**Selection of crystals of space group I-4 by band gap**

For 11 crystals of space group I-4, the band gap is calculated successively with PBEsol in VASP 6.6.1 until one is found with a value of 1.1 eV, within 0.2 eV.

Earlier calculations provide the volume per atom of each candidate, as listed in the following table.

| candidate | volume per atom (Å³) |
|---|---|
| ZrZnCuAgSe4 | 23.93 |
| LiAlGeO4 | 12.20 |
| GaNO4 | 11.07 |
| CuAgHgGeSe4 | 24.28 |
| MgZn4O5 | 11.84 |
| AgAuRe2O8 | 13.48 |
| Ca2WMoO8 | 12.82 |
| MgCdSn2Sb4 | 34.35 |
| Sn9C | 29.87 |
| Fe2NiB | 9.14 |
| Zn2InPN4 | 11.49 |

Prior results for crystals of space group I-4 suggest that the band gap is mostly smaller where the volume per atom is larger, and the search makes use of this relation. For Zn2InPN4, the first candidate, the band gap is found to be 1.4 eV. This result is too high, so a crystal with a larger volume per atom is taken next: Ca2WMoO8, whose volume per atom is 12.82 Å³. It gives 3.6 eV. Against the expectation from the rule of thumb, Ca2WMoO8 gives a value further from the target. The volume per atom is therefore not the sole factor, and the search proceeds. As the result is too high, CuAgHgGeSe4 is chosen next, its volume per atom of 24.28 Å³ being larger. It produces 0.0 eV. The value lies below the target. The next candidate is therefore AgAuRe2O8, with a smaller volume per atom of 13.48 Å³, and its calculation yields 1.1 eV. The value lies within the tolerance of the target, and the crystal sought has been identified after four runs.